Target: an electron affinity of 1.915 eV, within 0.080 eV, among 13 films with (110) faces. Candidates are computed one by one using PBE in VASP 6.6.1. All crystal structures had been relaxed with PBEsol before these calculations. From earlier calculations, the candidates have the following band gaps:

| candidate | crystal structure | film | band gap (eV) |
|---|---|---|---|
| CdS(110) | zinc blende | 8.2 Å | 1.750 |
| InAgS2(110) | I-42d | 8.2 Å | 1.272 |
| TiO2(110) | – | 8 Å, O at the surface | 2.557 |
| Mg2As2O7(110) | C2/m | 15.3 Å | 3.450 |
| GaP(110) | – | 10 Å, P at the surface | 0.944 |
| CdGeP2(110) | I-42d | 10.1 Å | 0.940 |
| PbSe(110) | rock salt | 17.5 Å | 0.681 |
| LiAlF4(110) | – | 9 Å, F at the surface | 6.689 |
| SnSeS(110) | Imma | 8.0 Å | 0.732 |
| Li3Al3H2F10(110) | – | 9 Å, H at the surface | 5.714 |
| SrTe(110) | rock salt | 11.7 Å | 1.391 |
| ScPO4(110) | I4_1/amd | 7.0 Å | 4.191 |
| SrPbTe2(110) | – | 9 Å, Pb at the surface | 0.810 |

Earlier results for films with (110) faces show that those with a larger band gap mostly have a smaller electron affinity, which guides the choice. For Mg2As2O7(110), the first candidate, the result is 4.141 eV. Since the value is too high, we pick Li3Al3H2F10(110) with its larger band gap (5.714 eV) and obtain 1.882 eV. That matches 1.915 eV within tolerance, and this crystal is the one looked for, found after two runs.